The task: find, among 12 crystals of space group Fddd, one with a volume per atom of 31.9 Å³, to within 0.6 Å³. Each candidate is calculated separately with PET-MAD-S 1.6 in UPET.

Known in advance: the mean atomic mass of each candidate. Here it is:

| candidate | mean atomic mass (u) |
|---|---|
| Na2PtO3 | 48 |
| TiGe2 | 64 |
| Al2Ru | 52 |
| TaSi2 | 79 |
| TiSi2 | 35 |
| K2NbAgS4 | 51 |
| TaGe2 | 109 |
| NbSn2 | 110 |
| VSi2 | 36 |
| Rb2Pd3Te4 | 111 |
| HfSi2 | 78 |
| ZrSi2 | 49 |

Earlier results for crystals of space group Fddd give a useful rule. A higher mean atomic mass mostly comes with a larger volume per atom. So the mean atomic mass guides the choice.

The search begins with K2NbAgS4, which gives 27.9 Å³.

Since the result is too low, we choose a crystal with a higher mean atomic mass. This is TiGe2, at 64 u. Its result is 15.9 Å³.

The result for TiGe2 moved away from the target. This goes against the rule of thumb. So mean atomic mass is not all that counts. The search goes on. Since the result is too low, we choose a crystal with a higher mean atomic mass. This is Rb2Pd3Te4, at 111 u. Its result is 32.2 Å³.

That matches the target. The search stops here.